Calculations with PBEsol in GPAW 26.7.0 search 9 films with (11-20) faces that contain selenium for an ionisation energy of 5.16 eV, within 0.04 eV, one candidate at a time.

Previous calculations fix the mean nearest-neighbour distance of every candidate. The table below gathers these results.

| candidate | crystal structure | film | mean nearest-neighbour distance (Å) |
|---|---|---|---|
| AlTlSeS(11-20) | R3m | 5.5 Å | 2.48 |
| Zn2HgTe2Se(11-20) | P3m1 | 8.6 Å | 2.55 |
| ZnHgSeS(11-20) | R3m | 6.1 Å | 2.36 |
| Sn2PbSe3(11-20) | P-3m1 | 8.5 Å | 2.78 |
| ZnCdTeSe(11-20) | R3m | 4.3 Å | 2.47 |
| Hg2TeSe(11-20) | R3m | 4.5 Å | 2.63 |
| GeSn2Te2Se(11-20) | P3m1 | 8.5 Å | 2.77 |
| Pb3SeS2(11-20) | P-3m1 | 4.2 Å | 2.71 |
| MgHgSe2(11-20) | R3m | 8.6 Å | 2.55 |

For films with (11-20) faces that contain selenium, earlier results link a larger mean nearest-neighbour distance to a lower ionisation energy in most cases, and the search relies on this link.

The search starts with Sn2PbSe3(11-20), whose ionisation energy comes out at 4.50 eV.

That is too low, so the next candidate has a smaller mean nearest-neighbour distance: Zn2HgTe2Se(11-20), at 2.55 Å. It gives 5.23 eV.

The value lies above the target, and Hg2TeSe(11-20), with a larger mean nearest-neighbour distance of 2.63 Å, comes next. The calculation yields 5.17 eV.

With this result, the search has found the crystal it looks for.